Using VASP 6.6.1 with PBEsol, candidates from 14 films with (10-10) faces that contain silicon are calculated one by one until one has a work function of 3.3 eV within 0.1 eV.

Listed below is the mean nearest-neighbour distance for each candidate, taken from earlier calculations.

```
candidate,crystal structure,film,mean nearest-neighbour distance (Å)
Co2NiSi6(10-10),P-3m1,9.8 Å,2.2756
MgInPtSi(10-10),–,"7 Å, In at the surface",2.5561
CoNi2Si6(10-10),P-3m1,13.1 Å,2.2760
Pt2Si(10-10),P-62m,22.5 Å,2.4061
Al7Pt6Si2(10-10),–,"11 Å, Si at the surface",2.4587
SiC(10-10),NiAs type,9.9 Å,1.9898
MgScPtSi(10-10),P6_3mc,7.5 Å,2.5680
Fe5Si2Ge3(10-10),–,"7 Å, Si at the surface",2.3648
Pd6Si2Ge(10-10),P-62m,11.3 Å,2.4059
Rh7Si2Pb5(10-10),–,"11 Å, Si at the surface",2.5389
Mg2PtSi(10-10),P6_3/mmc,7.4 Å,2.5371
TiSi(10-10),NiAs type,11.8 Å,2.5118
MgSiN2(10-10),R-3m,6.5 Å,1.8925
NbReSi(10-10),P-62m,17.7 Å,2.5093
```

Among films with (10-10) faces that contain silicon, earlier results show that a larger mean nearest-neighbour distance mostly goes with a smaller work function, and the choice follows this.

Starting with SiC(10-10) gives 6.1 eV. That is too high, so a crystal with a larger mean nearest-neighbour distance is next: MgScPtSi(10-10), whose mean nearest-neighbour distance is 2.5680 Å. It gives 3.3 eV. This crystal is the one sought, matching 3.3 eV. The search ends after two runs.